Finding the biaxial strain in the (001) plane that gives SiSn (C2/c) the band gap we want

We want the biaxial strain in the (001) plane at which the band gap of SiSn (C2/c) reaches 0.18 eV, within 0.01 eV, and we find it with PW91 calculations in PySCF 2.15.1. We don't relax the structures in these runs. That step uses PBE, a different method, and happens first. The runs are limited to -1, -0.5, 0, +0.5 and +1 %, and nothing in between.

We begin with 0 %, which gives 0.27 eV. That is too high, and one run doesn't tell us which way to go, so we try +0.5 % next, which gives 0.23 eV. If we draw a straight line through the last two points, it reaches the target near +1.12 %. We run the closest available setting, +1 %, and get 0.19 eV. That falls inside the tolerance around the target, and we are done after three runs.